Calculations with r2SCAN+rVV10, carried out in VASP, were used to determine the biaxial strain in the (001) plane at which the band gap of Hg2SO4 (P2/c) equals 2.352 eV within 0.006 eV. Prior to these calculations, all structures had been relaxed using r2SCAN+D3(BJ). Results exist for the settings -3, -2, -1 and 0 % only. Intermediate settings were not computed.

The search begins at 0 %, where the result is 2.292 eV.

A value that is too low at the outermost setting leaves only one direction open. This was the outcome of the first run, and the search continued with -1 %, which gave 2.349 eV. The result is close enough to 2.352 eV, so no further runs are needed. The search took two runs.